The task: find the strain along [111] under uniaxial stress at which Na2WO4 (spinel) has a volume per atom of 13.17 Å³, give or take 0.01 Å³. Each trial is an r2SCAN calculation run in the unnamed code. For this exercise, a calculation can be done at -4.5, -3, -1.5 and 0 %, but not in between or beyond these values.

At 0 %, the first calculation gives 13.41 Å³. The value so far is too high. Since stretching a crystal usually gives it more volume, the next setting should be -1.5 %. It gives 13.32 Å³. Drawing a straight line through the last two points, we expect the target near -4.0 %. We run the closest setting, -4.5 %, and get 13.17 Å³. This is within the tolerance, so the search ends here.